The question now is which of 11 crystals of space group R-3m that contain tungsten has a Debye temperature of 301.67 K, to within 20.00 K. I calculate the Debye temperature with PET-OMAD-S in UPET 0.3.1, one candidate at a time.

Here is the mean nearest-neighbour distance of each candidate, as found in earlier calculations.

```
candidate  mean nearest-neighbour distance (Å)
WMoO6                                    1.899
TaW6Mo                                   2.736
TaWB2                                    2.237
NbW4                                     2.739
Nb3W                                     2.795
RuWN2                                    2.143
Nb2V2WC5                                 2.136
Nb2WMo2                                  2.732
TaWGe2                                   2.560
TiW4                                     2.701
TaW3                                     2.771
```

For crystals of space group R-3m that contain tungsten, I know from earlier results that the Debye temperature mostly falls as the mean nearest-neighbour distance rises. Where I need a lower Debye temperature, I pick a candidate whose mean nearest-neighbour distance is larger.

My first choice is WMoO6, with a result of 633.21 K. Too high, then. I move to TiW4, whose mean nearest-neighbour distance is larger at 2.701 Å, and get 315.48 K. That is within the tolerance, so this is the crystal I was looking for.